Locating the biaxial strain in the (0001) plane at which InFe2Co4Si (R-3m) reaches a target density

The question is which biaxial strain in the (0001) plane brings the density of InFe2Co4Si (R-3m) to 7.99 g/cm³, within 0.02 g/cm³. Calculations with PBE in VASP answer it. Runs are available only at 0, +1, +2 and +3 %.

The search begins at 0 %, with a result of 8.31 g/cm³.

The result so far is too high, and stretching a crystal usually lowers its density. This points to +2 %, which gives 8.10 g/cm³.

A straight line through the last two runs reaches the target at about +3.0 %. The nearest available setting, +3 %, gives 7.99 g/cm³.

This is within tolerance. The search ends.